For GaN (wurtzite), I searched for the strain along [11-20] under uniaxial stress that brings the volume per atom to 11.489 Å³ ± 0.010 Å³. All runs used PBEsol in VASP 6.6.1. I can only run calculations at the following settings: -1.2, 0, +1.2 and +2.4 %.

I started at 0 % and obtained 11.359 Å³. The value so far is too low. Since stretching a crystal usually gives it more volume, I moved to +1.2 %, which gave 11.428 Å³. The linear estimate from the two latest runs is +2.3 %. Taking the nearest setting, +2.4 %, I obtained 11.495 Å³. The result lies within the tolerance of the target, so no further runs are needed.